For B2PN (P3m1), the strain along [0001] under uniaxial stress was sought at which the maximum zone-centre phonon frequency without LO shift equals 933 cm⁻¹ to within 3 cm⁻¹, using VASP with PBEsol. Only the settings 0, +1, +2 and +3 % can be used for the runs.

The search was started at 0 %, where a value of 961 cm⁻¹ was obtained. The first run was made at the extreme end of the available settings, and its result was too high. Only settings on one side therefore remain, and +1 % was taken next. It gave 932 cm⁻¹. The target of 933 cm⁻¹ is thereby met within the tolerance, and the search was stopped. If exactly 933 cm⁻¹ is required, interpolation between the runs gives a setting of about +0.97 %.